### Selecting a crystal with a target density from crystals that contain tungsten

The aim is to identify, among 8 crystals that contain tungsten, one with a density of 5.6 g/cm³ within 0.3 g/cm³, and to this end the candidates are calculated one at a time with r2SCAN in VASP.

The mean atomic mass of each candidate is already known and is listed in the table below.

```
candidate  structure  mean atomic mass (u)
WMoO6         P4/nmm                 46.97
HfW           P4/mmm                181.17
TaWMo3            Cm                130.53
TiW3Si8         Immm                 68.67
WTeO6         P4/mmm                 50.93
Hf2TaWC4        C2/m                 96.23
Ti2TaW3         P3m1                138.03
Nb3W            R-3m                115.64
```

Earlier results for crystals that contain tungsten show that those with a higher mean atomic mass mostly have a higher density, and this trend guides the choice of candidates.

Starting with TaWMo3, the calculation gives a density of 13.4 g/cm³. The result lies above the target, so the next candidate should have a lower mean atomic mass. This is WMoO6, whose mean atomic mass is 46.97 u, and it yields 5.5 g/cm³. This crystal is therefore the one that was sought, and the search ends here.